Runs in GPAW 26.7.0 with PBEsol are used to find the biaxial strain in the (10-10) plane at which the volume per atom of Ti3Co3SiGe2 (P-6) comes to 12.88 Å³, to within 0.02 Å³. Calculations are limited to -1.5, -0.75, 0, +0.75 and +1.5 %.

The search begins at 0 %, which gives 13.09 Å³. So far the result is too high. It is known that stretching a crystal usually gives it more volume. The search therefore moves to −0.75 %, which gives 12.98 Å³. A straight line through the last two runs reaches the target at about −1.43 %. The nearest available setting, −1.5 %, gives 12.88 Å³. That is within the tolerance, so the search ends here.

All runs described above, in the order they were made:

| strain (%) | volume per atom (Å³) |
|---|---|
| 0 | 13.09 |
| −0.75 | 12.98 |
| −1.5 | 12.88 |